We have 12 crystals that contain zirconium. We want one with a formation energy of -0.92 eV/atom, give or take 0.10 eV/atom. Each candidate is calculated separately with PBEsol in GPAW.

Earlier calculations give the volume per atom of each candidate. The table below lists these values.

| candidate | structure | volume per atom (Å³) |
|---|---|---|
| Zr2Cu | I4/mcm | 18.4 |
| ZrNi4Pd | F-43m | 12.5 |
| CaZrCo2O6 | P4/mmm | 9.8 |
| Ba3ZrTi2O9 | Cmmm | 13.3 |
| ZrHfSi2 | Pmn2_1 | 17.0 |
| Zr2Ga | I4/mcm | 19.7 |
| LuZrHf2 | Pmm2 | 22.9 |
| ZrHfC2 | P4/nmm | 12.5 |
| ZrZnCu2Se4 | I-42m | 22.6 |
| CaZrAl2O6 | P4/mmm | 9.8 |
| ZrHfAl2Pd2 | P-62m | 17.2 |
| ZrSi5Ge6 | C2 | 22.7 |

For crystals that contain zirconium, a larger volume per atom mostly goes with a higher formation energy. Earlier results show this. It helps us pick the next candidate.

Let us begin with ZrHfAl2Pd2. Its formation energy is -0.77 eV/atom. The result is above what we want. We turn to ZrHfSi2, which has a smaller volume per atom of 17.0 Å³. Its calculation gives -0.96 eV/atom. This crystal is the one we wanted. The search ends after two runs.